Which of 10 crystals that contain germanium has a maximum zone-centre phonon frequency without LO shift of 413 cm⁻¹, to within 9 cm⁻¹? We calculate the maximum zone-centre phonon frequency without LO shift with r2SCAN+rVV10 in VASP, one candidate at a time. The mean nearest-neighbour distance of each candidate is known from earlier calculations and is listed below.

| candidate | mean nearest-neighbour distance (Å) |
|---|---|
| GeSn (zinc blende) | 2.6420 |
| Ge2As2Te5 (P-3m1) | 2.8880 |
| GeS (R3m) | 2.5179 |
| Ge2Sb2Te5 (P-3m1) | 2.9756 |
| GeSe (R3m) | 2.6367 |
| GeS (Pnma) | 2.4275 |
| SiGe (zinc blende) | 2.3951 |
| HgGeS (P3m1) | 2.7482 |
| GeC (P6_3/mmc) | 1.8558 |
| TaGe (zinc blende) | 2.5156 |

Earlier results for crystals that contain germanium show that those with a larger mean nearest-neighbour distance mostly have a lower maximum zone-centre phonon frequency without LO shift. We use this to guide the choice.

The first candidate is Ge2Sb2Te5, and its maximum zone-centre phonon frequency without LO shift comes out as 193 cm⁻¹. The result is below the target. We therefore try GeSn, with a smaller mean nearest-neighbour distance of 2.6420 Å, and obtain 240 cm⁻¹. The value lies below the target. Moving to a smaller mean nearest-neighbour distance, we calculate GeS (Pnma), whose mean nearest-neighbour distance is 2.4275 Å, and get 340 cm⁻¹. A linear estimate from the last two results points to a mean nearest-neighbour distance of about 2.2709 Å. Of those left, SiGe is nearest at 2.3951 Å. It gives 418 cm⁻¹. The search is finished, since this crystal comes close enough to 413 cm⁻¹. It took four runs.